Here the question is at which biaxial strain in the (0001) plane the density of GeBi2Sb2Te7 (P-3m1) comes to 6.778 g/cm³ (within 0.009 g/cm³). Calculations with rev-vdW-DF2 in Quantum ESPRESSO provide the answer. Runs are available at 0, +1, +2 and +3 % and at no other settings.

Our first calculation was done at +1 %. It yields 6.833 g/cm³. The value so far is too high. Since stretching a crystal usually lowers its density, the next run moved to +2 %, which gave 6.773 g/cm³.

The result falls within the tolerance, so this setting is the one we keep. For exactly 6.778 g/cm³, interpolating between the runs gives a setting of about +1.92 %.